Which of the crystals that contain aluminium reaches a chosen band gap

This section searches 14 crystals that contain aluminium for a band gap of 1.929 eV, with a tolerance of 0.080 eV. We compute the band gap of one candidate after another with PBE+D3 in GPAW. Earlier calculations give the mean nearest-neighbour distance of each candidate, as the following table lists.

```
candidate,mean nearest-neighbour distance (Å)
AlP (wurtzite),2.37
AlGa2In2As3P2 (Cm),2.45
AlN (wurtzite),1.90
AlGa2As3 (P3m1),2.47
AlSb (zinc blende),2.68
AlGaInAs3 (P3m1),2.51
AlIn2As3 (P3m1),2.55
AlAs (zinc blende),2.47
Al3SbAs2 (P3m1),2.50
AlGaIn2N4 (P-42m),1.99
Al2GaP3 (Imm2),2.37
AlGaSbAs (P3m1),2.53
GaAlP2 (P3m1),2.38
Al2GaAsP2 (Imm2),2.39
```

The choice of the next candidate follows a trend seen in earlier results for crystals that contain aluminium: a larger mean nearest-neighbour distance mostly comes with a smaller band gap.

We begin with AlAs, which gives 1.470 eV. We are below the target and move to GaAlP2, whose mean nearest-neighbour distance of 2.38 Å is smaller. This gives 1.583 eV. Too low a value calls for a smaller mean nearest-neighbour distance. With 2.37 Å, AlP fits, and its calculation yields 1.951 eV. The crystal therefore satisfies the condition, and the search stops here.